This search determines which of 9 crystals of three elements reaches a transverse speed of sound of 5.029 km/s within 0.070 km/s. The transverse speed of sound is obtained with PET-OMAD-S in UPET 0.3.1, for one candidate per run. Table: mean nearest-neighbour distance of each candidate, taken from earlier calculations.

| candidate | structure | mean nearest-neighbour distance (Å) |
|---|---|---|
| CaCu2Si2 | Fmmm | 2.508 |
| Mg3ZnO4 | Pm-3m | 2.116 |
| SrWSe4 | I4_1/a | 2.458 |
| GaAl3As4 | I-42m | 2.458 |
| La2SeS | P4/mmm | 2.954 |
| VWN | P4/nmm | 2.104 |
| TiAlCu2 | Heusler | 2.579 |
| HfNiSi | Pnma | 2.448 |
| Ga4SbAs3 | P3m1 | 2.477 |

The choice is guided by earlier results for crystals of three elements: in these, the transverse speed of sound is mostly lower where the mean nearest-neighbour distance is larger. Starting with La2SeS, the calculation yields a transverse speed of sound of 1.755 km/s. Below target. Selecting a smaller mean nearest-neighbour distance: Mg3ZnO4, mean nearest-neighbour distance 2.116 Å, result 5.059 km/s. The value lies within the tolerance around the target of 5.029 km/s, so this crystal is the one sought.